In this exercise, we look for the pressure at which Sr2TiO4 (I4/mmm) has a density of 5.247 g/cm³, to within 0.010 g/cm³. The calculations use PET-OMAD-S in UPET. You can only run the calculation at the following settings: 0, 2, 4 and 8 GPa.

Starting at 0 GPa, we obtain 5.096 g/cm³.

So far the value is too low. Since pressure raises the density, the next run uses 4 GPa, which gives 5.242 g/cm³.

This is within the tolerance, so the search ends here.